We sought the crystal among 13 crystals of space group Cm that contain antimony whose volume per atom is 30.57 Å³, within 0.50 Å³. The volume per atom was calculated for one candidate at a time with PBEsol in VASP.

Each candidate is listed below with its known mean atomic mass.

```
candidate	mean atomic mass (u)
Ga6SbAs3P2	69
Bi3SbTe3S3	123
Sb4AsPS4	72
GaIn4BSb6	106
Al2GaSb2N	64
Ga4InSb4P	91
Al3Ga3Sb2N4	49
AlGa5Sb6	92
Al6Sb3AsP2	55
Al4BiSb3	85
TaNbSb2As2	111
Ga4InSb2N3	68
Al4BSb2As3	59
```

Among crystals of space group Cm that contain antimony, a higher mean atomic mass mostly goes with a larger volume per atom, according to earlier results. We use this to guide the search.

1. Sb4AsPS4 was calculated first and gave a volume per atom of 22.76 Å³.
2. The value was too low. The next candidate, GaIn4BSb6, has a higher mean atomic mass of 106 u, and it gave 30.43 Å³.

It is therefore the crystal that was looked for. The search required two runs.